The density of HfO2 (P4_2/nmc) as a function of share of Hf replaced by Sn

At what share of Hf replaced by Sn is the density of HfO2 (P4_2/nmc) equal to 7.81 g/cm³, within 0.20 g/cm³? We settle this with HSE06 calculations in VASP. In this set of calculations, runs are possible at 0, 25, 50, 75 and 100 % and nowhere in between.

The first run, at 0 %, gives 10.73 g/cm³. We started at the edge of the range and landed too high. From here the search can only go one way, so we try 25 %. This gives 9.81 g/cm³.

Drawing a straight line through the last two results, we expect the target at about 79 %. At 75 %, the nearest setting we can use, the result is 8.13 g/cm³. Still short of the target, so we push on to 100 %, which gives 7.34 g/cm³. So the search ends without a match. Between 75 % and 100 % the result crosses 7.81 g/cm³, yet both results miss the tolerance. We report 75 %, which gives 8.13 g/cm³, as the closest. A linear estimate puts the target at about 85 %.

All runs so far, listed in the order they were done:

\begin{tabular}{lr}
\hline
share replaced (\%) & density (g/cm³) \\
\hline
0 & 10.73 \\
25 & 9.81 \\
75 & 8.13 \\
100 & 7.34 \\
\hline
\end{tabular}